Using PET-OMat-S in UPET 0.3.1, we look for the share of Ni replaced by Cu that gives In2NiAgAu (P3m1) a mean nearest-neighbour distance of 2.716 Å, within 0.001 Å. For this question the available settings are 0, 33.3, 66.7 and 100 %, and the answer must be drawn from among them.

The search starts at 0 %, where the calculation gives 2.706 Å. A value that is too low at the very edge of the range leaves only one side to search. Of the settings on that side, 66.7 % comes next. It gives 2.716 Å. This lies within the tolerance of the target, so the search ends after two runs.